## Tuning the density of Zn6Cd2Se3S5 (P3m1) through the biaxial strain in the (11-20) plane

The aim is to find the biaxial strain in the (11-20) plane at which the density of Zn6Cd2Se3S5 (P3m1) reaches 4.77 g/cm³ within 0.01 g/cm³. Each run uses PBEsol in VASP 6.6.1. Only the settings 0, +0.5, +1 and +1.5 % are available for calculation.

The search starts at 0 %, which gives 4.85 g/cm³. The last result was too high. The relevant physical fact is that stretching a crystal usually lowers its density. Accordingly, +1 % was chosen next. This run gave 4.80 g/cm³. From a straight line through the last two results, the target lies at about +1.60 %. The next run is at +1.5 % and gives 4.77 g/cm³. The target is met within the tolerance. The search ends with this run.